The question is which of 12 crystals that contain germanium has a density of 4.5 g/cm³, within 0.3 g/cm³. The density is calculated for one candidate at a time with PW91 in VASP. For all candidates the mean atomic mass is known in advance, as shown in the following table.

| candidate | structure | mean atomic mass (u) |
|---|---|---|
| SiGe7 | Amm2 | 67.06 |
| Ti2SiGe | Pmma | 49.11 |
| W2MoGe6 | C222 | 99.93 |
| W2MoSi4Ge2 | C2 | 80.14 |
| Ge2Sn3C | P3m1 | 85.57 |
| W2MoSi3Ge3 | C2 | 85.09 |
| GeSb2Te4 | I-4m2 | 118.08 |
| SiGeSn2 | C2/m | 84.53 |
| GeSn2C | P-4m2 | 80.52 |
| Si3Ge2C | P3m1 | 40.25 |
| SiGe | R-3m | 50.36 |
| IrRuGe | P6_3/mmc | 121.97 |

Earlier results for crystals that contain germanium show that those with a higher mean atomic mass mostly have a higher density, which helps guide the choice of the next candidate. For the first candidate, W2MoGe6, the calculated density is 10.7 g/cm³. Being too high, this calls for a candidate with a mean atomic mass that is lower. SiGe, at 50.36 u, gives 3.8 g/cm³. Being too low, this calls for a candidate with a mean atomic mass that is higher. SiGe7, at 67.06 u, gives 4.7 g/cm³. This is the crystal we were looking for, so the search stops here.